Among 14 crystals that contain antimony, the task is to find a crystal whose maximum zone-centre phonon frequency without LO shift is 1188.14 cm⁻¹ to within 20.00 cm⁻¹. The maximum zone-centre phonon frequency without LO shift is calculated with MACE-MPA-0, in MACE, candidate by candidate.

The table sets out the volume per atom of every candidate, as known from earlier calculations.

```
candidate     structure  volume per atom (Å³)
Pb2SbPO6          Fm-3m                13.110
Y3Sb2S            P-3m1                26.960
B5SbN6             P3m1                 7.343
MgSb2O6         P-42_1m                12.006
InNi2Sb          Pmn2_1                16.777
AlGaSbP              Pm                24.812
In3Sb2As          I-4m2                33.917
Na4PtRuSb4         C2/m                25.782
Ti2AgSbO6            R3                14.345
LiHf2SbO6         I-42m                13.114
CeTi2Si2Sb         P4mm                20.426
AlB2Sb2As          P3m1                20.096
Al2In4Sb2PN3         Pm                21.457
TaSiSb           P4/nmm                18.293
```

The choice is guided by earlier results for crystals that contain antimony: where the volume per atom is larger, the maximum zone-centre phonon frequency without LO shift is mostly lower.

The search starts with AlB2Sb2As, which gives 458.25 cm⁻¹.

That is too low. The next candidate has a smaller volume per atom: B5SbN6 (7.343 Å³), which gives 1180.04 cm⁻¹.

The search ends with this crystal, which meets the target after two runs.